Target: uniaxial stress of TiO2 (I4_1/amd) equal to -1.3 GPa, within 0.3 GPa. The strain along [001] under uniaxial stress needed is found from rigid-ion Morse calculations in LAMMPS 22 Jul 2025. Runs are possible only at the following settings: -2, -1, +1 and +2 %.

Run 1, at +2 %: 2.4 GPa. Result so far: too high. It is known that more stretching needs more tensile stress. Accordingly, -1 % was run next and gave -1.4 GPa. The result lies within the tolerance of the target, so the search was ended after two runs. The interpolated setting for -1.3 GPa is about -0.92 %.